# Looking for the share of Si replaced by Ge that gives SiC (wurtzite) the wanted volume per atom

Looking for the share of Si replaced by Ge that puts the volume per atom of SiC (wurtzite) at 10.353 Å³ to within 0.080 Å³, using PBEsol calculations in VASP. The available settings are limited to 0, 16.7, 50, 83.3 and 100 %, and the answer must be sought among these.

Starting point 100 %, result 11.866 Å³. Since the first run already used an extreme setting and its value was too high, the search can only move one way. 83.3 % is next and gives 11.604 Å³. Going by a linear estimate, about 4 %. The nearest setting is 0 %, giving 10.357 Å³. That is within the tolerance, so the search stops here after three runs.

The table below collects the runs above, oldest first.

| share replaced (%) | volume per atom (Å³) |
|---|---|
| 100 | 11.866 |
| 83.3 | 11.604 |
| 0 | 10.357 |